**Setting the pressure to match a wanted linear thermal expansion coefficient at 300 K for CsCl (CsCl type)**

We want to find the pressure at which CsCl (CsCl type) has a linear thermal expansion coefficient at 300 K of 34.50 ×10⁻⁶/K, give or take 0.80 ×10⁻⁶/K. The runs use PET-OMAD-S in UPET. Only the following settings are available for runs: 1.5, 3, 4.5 and 6 GPa.

To begin, we calculate at 6 GPa. The result is 18.45 ×10⁻⁶/K.

With the first run at the end of the range already too low, every remaining candidate lies on one side. The workflow picks 4.5 GPa and obtains 21.69 ×10⁻⁶/K.

We keep going the same way, now to 1.5 GPa, since the last step did not reach the target. The result is 34.47 ×10⁻⁶/K.

This is within the tolerance of the target, so the search stops here.